We want to find the share of Ge replaced by Si at which Ge2N2O (Cmc2_1) has a lattice parameter b of 5.60 Å, give or take 0.01 Å. To get there we run SevenNet-0 calculations in SevenNet. The list of possible settings is short: 0, 25, 50, 75 and 100 %. Nothing outside that list can be run.

The first run is at 100 %, and it gives 5.56 Å.

Since the first run sat at one end of the range and its value was already too low, there is only one direction left to go. So we move to 75 %, which gives 5.62 Å.

So the search ends without a setting that works. The results for 75 % and 100 % sit on either side of 5.60 Å, and each is outside the tolerance. Of the two, 75 % comes closest, with 5.62 Å. Drawing a straight line between them, we would reach the target at roughly 83 %.